This section determines the biaxial strain in the (110) plane at which Sr2NbRuO6 (P4/mmm) has a volume per atom of 13.343 Å³, within 0.020 Å³, using SevenNet-0 in SevenNet 0.13.0. Calculations can only be run at -1.6, -0.8, 0, +0.8 and +1.6 %.

At 0 %, the first run gives 13.234 Å³. It is known that stretching a crystal usually gives it more volume. As the current value is too low, the next setting is +1.6 %, and it gives 13.452 Å³.

According to a straight line through the last two runs, about +0.80 % should meet the target. The run at +0.8 %, the closest setting, gives 13.342 Å³. This lies within the tolerance, and the search ends here.

Below, the runs appear in the sequence in which they were carried out.

```
strain (%)  volume per atom (Å³)
0                         13.234
1.6                       13.452
0.8                       13.342
```